The search determines the biaxial strain in the (001) plane at which the volume per atom of Ni3Cu3Sn2 (Pmm2) reaches 12.54 Å³ to within 0.02 Å³, using LDA calculations in VASP 6.6.1. The computed data cover only the settings -1.2, 0, +1.2 and +2.4 %.

A first calculation at 0 % yields 12.64 Å³. The result is too high, and because stretching a crystal usually gives it more volume, the correction points toward -1.2 %. The run there gives 12.54 Å³. This is within the tolerance of the target, and the search ends.